### A crystal among crystals of space group Pnnm with the target minimum direct gap

The question was which of these 8 crystals of space group Pnnm reaches a minimum direct gap of 1.331 eV, give or take 0.030 eV. I worked through them one by one with r2SCAN+rVV10 in VASP 6.6.1.

For each candidate, the mean nearest-neighbour distance is known from calculations done before:

<table>
<tr><th>candidate</th><th>mean nearest-neighbour distance (Å)</th></tr>
<tr><td>RuSe2</td><td>2.46</td></tr>
<tr><td>FeSe2</td><td>2.35</td></tr>
<tr><td>Mg2C3</td><td>1.67</td></tr>
<tr><td>RuAs2</td><td>2.45</td></tr>
<tr><td>FeS2</td><td>2.21</td></tr>
<tr><td>RuSb2</td><td>2.64</td></tr>
<tr><td>RuP2</td><td>2.27</td></tr>
<tr><td>FeTe2</td><td>2.54</td></tr>
</table>

Among crystals of space group Pnnm, a larger mean nearest-neighbour distance has mostly gone with a smaller minimum direct gap in earlier results. I let that steer which candidate to try.

1. The first crystal I calculated was FeTe2, which gave 0.854 eV.
2. That was too low. I tried FeSe2 next, with a mean nearest-neighbour distance of 2.35 Å, which is smaller, and found 1.316 eV.

So this one fits, and I did not need to look further.